You want to know what biaxial strain in the (001) plane brings the band gap of Si2GeSn (Pmm2) to 1.049 eV, give or take 0.008 eV. I find out with B3PW91 in PySCF. I relaxed the crystal structures beforehand with r2SCAN, a different method from the one behind these values. The available runs cover 0, +1.5, +3 and +4.5 %, with nothing in between.

The first run, at +3 %, gives 1.008 eV. The value lies below the target. To find the direction, I add a run at 0 %, which gives 1.071 eV.

Drawing a straight line through the last two results, I expect the target near +1.0 %. I run the nearest available setting, +1.5 %, and get 1.051 eV. This meets the target 1.049 eV within the tolerance, so no further runs are needed.